### Which of the crystals that contain boron has the wanted formation energy

Among 17 crystals that contain boron, which one reaches a formation energy of -1.006 eV/atom, to within 0.070 eV/atom? Candidates are calculated one by one with rVV10 in the unnamed plane-wave code.

The mean nearest-neighbour distance of each candidate is known from earlier calculations and is listed below.

```
candidate         mean nearest-neighbour distance (Å)
Al2B4AsN5 (Cm)                                 1.5680
InB2Sb3 (Fmm2)                                 2.2714
CoBN2 (P-6m2)                                  1.6364
AlBP2 (P-6m2)                                  2.1090
Ga2B4AsN5 (Cm)                                 1.5795
Al3B4N7 (Cm)                                   1.5304
BAs (P6_3/mmc)                                 1.9610
Al5BN6 (P-62m)                                 1.6967
In2B4AsN5 (Cm)                                 1.6317
AlGaB2Sb4 (Pmm2)                               2.2907
B2SbN (Amm2)                                   1.7394
B3SbP4 (Amm2)                                  1.9791
ScBN2 (P-3m1)                                  1.8570
InBN2 (P-6m2)                                  1.8875
AlB5Sb2N4 (P3m1)                               1.8659
InB2N3 (C2/m)                                  1.5653
AlBN2 (Cm)                                     1.6308
```

Earlier results for crystals that contain boron show that those with a larger mean nearest-neighbour distance mostly have a higher formation energy. This guides the choice of the next candidate.

I start with InBN2, which gives 1.183 eV/atom. That is too high, so the next candidate should have a smaller mean nearest-neighbour distance: Al3B4N7, with 1.5304 Å. It gives -0.982 eV/atom. So this is the crystal that fits the target of -1.006 eV/atom. The search ends after two runs.